## A target minimum direct gap for Hf3SnO8 (Amm2) and the biaxial strain in the (001) plane that yields it

The minimum direct gap of Hf3SnO8 (Amm2) depends on the biaxial strain in the (001) plane. We look for the biaxial strain in the (001) plane that gives 2.9 eV, within 0.1 eV. For this we run LDA calculations in GPAW. The runs are limited to 0, +1.2, +2.4 and +3.6 %.

A first run at 0 % gives 3.2 eV. The first run sits at one end of the available settings. Its value is too high. Settings on one side remain to be tried. Next comes +2.4 %, with a result of 2.6 eV. The last two runs give a linear estimate of about +1.2 %. The nearest available setting is +1.2 %. There we get 2.9 eV. The value lies within the tolerance. We stop after three runs.

The table below lists all runs described above, in the order in which they were made.

| strain (%) | minimum direct gap (eV) |
|---|---|
| 0 | 3.2 |
| 2.4 | 2.6 |
| 1.2 | 2.9 |